Which share of In replaced by Al gives In2SbAs (P-4m2) a volume per atom of 28.340 Å³, within 0.300 Å³? Runs with PBEsol in GPAW are used to find it. Runs are available only at 0, 25, 50, 75 and 100 %.

Starting at 25 %, the calculation gives 29.672 Å³. This is too high. One run does not show which way to go, so a second run is made at 75 %. It gives 27.057 Å³. The last two runs, joined by a straight line, point to about 50 %. The next run is at 50 %, the nearest setting. It gives 28.319 Å³. This value lies close enough to the target of 28.340 Å³. The search is complete.